Using PBEsol in GPAW, we calculate the product of resistivity and mean free path of 12 crystals that contain germanium one by one until one comes within 1.00 ×10⁻¹⁶ Ω m² of 9.96 ×10⁻¹⁶ Ω m².

The table below lists the Fermi velocity for each candidate, as found in earlier calculations.

```
candidate         mean Fermi velocity (×10⁵ m/s)
Ir2SiGe (P4/mmm)                            5.93
IrRuGePb (P4mm)                             4.01
ZrTiGe2 (P2/m)                              3.51
AuGe2 (fluorite)                            8.65
Pt2SiGe (P4/mmm)                            6.75
CaGe2 (R-3m)                                4.58
TiMoGe2 (P4mm)                              5.10
V2GeC (R3m)                                 3.14
TiTaGe2 (P4mm)                              5.27
HfTiGe2 (P4/mmm)                            3.51
RuMoGe (P-6m2)                              5.19
NiPtGe (I-4m2)                              8.52
```

To choose among the candidates, we lean on earlier results for crystals that contain germanium. In those, a higher Fermi velocity mostly came with a smaller product of resistivity and mean free path.

Our first calculation is for V2GeC. The result is 11.07 ×10⁻¹⁶ Ω m².

Too high, so the next candidate should have a higher Fermi velocity. We take ZrTiGe2 (3.51 ×10⁵ m/s) and get 15.75 ×10⁻¹⁶ Ω m².

ZrTiGe2 does not follow the rule of thumb: its result moved away from the target. So the Fermi velocity is not everything, and we continue. To bring the value down, we choose a crystal with a higher Fermi velocity, namely CaGe2 (4.58 ×10⁵ m/s). The result is 52.45 ×10⁻¹⁶ Ω m².

For CaGe2, the value went the wrong way despite the rule of thumb. Clearly the Fermi velocity does not tell the whole story, but we keep going. To bring the value down, we choose a crystal with a higher Fermi velocity, namely AuGe2 (8.65 ×10⁵ m/s). The result is 8.01 ×10⁻¹⁶ Ω m².

From the last two results, a straight line suggests a Fermi velocity of about 8.47 ×10⁵ m/s. Among the remaining crystals, NiPtGe with 8.52 ×10⁵ m/s is closest. It gives 10.56 ×10⁻¹⁶ Ω m².

This is close enough to the target of 9.96 ×10⁻¹⁶ Ω m², so the search ends with this crystal after five runs.